Aim of this series: the biaxial strain in the (0001) plane giving MoP (WC type) a volume per atom of 14.26 Å³ within 0.02 Å³, found from runs with PBE in GPAW. Runs were possible only at -2.25, -1.5, -0.75 and 0 %.

Started at 0 %. Result: 14.56 Å³.
The value so far was too high. Since stretching a crystal usually gives it more volume, the next run used -1.5 %, on the side this pointed to, and gave 14.26 Å³.
The result lay within the tolerance, so the search stopped there.